This section searches 12 crystals with the cubic Laves structure for one whose density is 10.2 g/cm³, within 0.6 g/cm³. Each candidate is calculated separately with PBE in the unnamed plane-wave code. For each candidate, the mean atomic mass is known in advance. The values are:

```
candidate  mean atomic mass (u)
Mg2B                      19.81
PtSe2                    117.67
Cs2Rb                    117.10
Sb2Se                    107.50
AlCd2                     83.93
RbSn2                    107.63
NaCa2                     34.38
Os2Bi                    196.48
Pd2Ru                    104.64
Ta2Br                    147.27
Pt2Rh                    164.36
TlRh2                    136.73
```

In selecting candidates, use was made of the observation that crystals with the cubic Laves structure with a higher mean atomic mass mostly have a higher density, according to earlier results. Starting with TlRh2, the calculated value is 12.8 g/cm³. The value exceeds the target. The next candidate therefore has a lower mean atomic mass: Cs2Rb, at 117.10 u, which gives 1.7 g/cm³. A straight line through the last two results puts the target at a mean atomic mass of about 132.13 u. Of the remaining candidates, PtSe2 comes nearest, with 117.67 u, and gives 10.0 g/cm³. This crystal is therefore the one sought.